Matching a chosen maximum zone-centre phonon frequency without LO shift among crystals of two elements: a worked exercise

The task is to find, among 15 crystals of two elements, a crystal with a maximum zone-centre phonon frequency without LO shift of 144.4 cm⁻¹, within 20.0 cm⁻¹. The maximum zone-centre phonon frequency without LO shift is computed for one candidate after another, using AM05 in SIESTA. For each candidate, the bulk modulus is known from earlier work. We list them here.

```
candidate	structure	bulk modulus (GPa)
NaAu2	P6/mmm	88
InAs	zinc blende	53
HgSe	zinc blende	64
RuSi	P2_13	240
Cu3Ag	Cu3Au type	159
TiN	rock salt	298
HfN	rock salt	286
Mg2Pb	antifluorite	41
AlCo	CsCl type	195
GaAs	wurtzite	66
TaC	rock salt	354
MgAg	CsCl type	71
NaIn2	P6/mmm	28
ScN	rock salt	208
NaAg2	P6/mmm	57
```

Earlier results for crystals of two elements show a trend. Those with a higher bulk modulus mostly have a higher maximum zone-centre phonon frequency without LO shift. We use this to guide the choice. Step 1: calculate HfN. The result is 502.0 cm⁻¹. Too high. Next comes NaIn2, with a lower bulk modulus of 28 GPa. It yields 149.0 cm⁻¹. The result agrees with the target 144.4 cm⁻¹ within the tolerance. The search ends with this crystal after two runs.